At which share of Zn replaced by Mg does the density of Zn3CdO4 (Amm2) reach 4.86 g/cm³, within 0.09 g/cm³? I answered this with MACE-MPA-0 calculations in MACE. The only settings available for runs are 0, 33.3, 66.7 and 100 %.

I began with 66.7 % and got 4.30 g/cm³. That is too low, and one run does not show which way to go, so I tried 100 %. It gives 3.72 g/cm³.

A straight line through the last two runs reaches the target at about 35 %. The nearest setting available is 33.3 %, which gives 4.89 g/cm³. That is close enough to 4.86 g/cm³, so I ended the search here.

All runs mentioned so far, in the order I made them:

```
share replaced (%)  density (g/cm³)
66.7                           4.30
100                            3.72
33.3                           4.89
```